This entry determines, by calculations with PBEsol in VASP, the pressure that brings the lattice parameter a of In4AsN3 (Pmm2) to 3.5270 Å within 0.0100 Å. The settings open to calculation are restricted to 0, 5, 10 and 20 GPa.

The first calculation, at 5 GPa, yields 3.6014 Å.

Given that pressure usually shortens the lattice parameters, a value that is too high points towards 10 GPa. The run at that setting gives 3.5572 Å.

Further along in the same direction, at 20 GPa, the result is 3.4957 Å.

Between the adjacent settings 10 GPa and 20 GPa the result passes through the target of 3.5270 Å, but neither value is within the tolerance. The best available is 10 GPa, at 3.5572 Å. By linear interpolation the target would be reached at about 14.9 GPa.